## Search for the pressure that gives Ca5Ga2As6 (Pbam) a target volume per atom

At which pressure does Ca5Ga2As6 (Pbam) have a volume per atom of 23.596 Å³? A deviation of up to 0.050 Å³ is accepted. The search uses MACE-MPA-0 calculations run in MACE. No runs can be made at settings other than 0, 0.5, 1 and 2 GPa.

A first run at 0 GPa gives 24.491 Å³. The current value is too high. It is known that pressure lowers the volume per atom. The next setting is chosen on that basis. The run uses 0.5 GPa. It gives 24.243 Å³. A linear estimate from the last two runs gives about 1.80 GPa. The closest setting available is 2 GPa. The run there gives 23.585 Å³. The tolerance is met. The search concludes with three runs in total.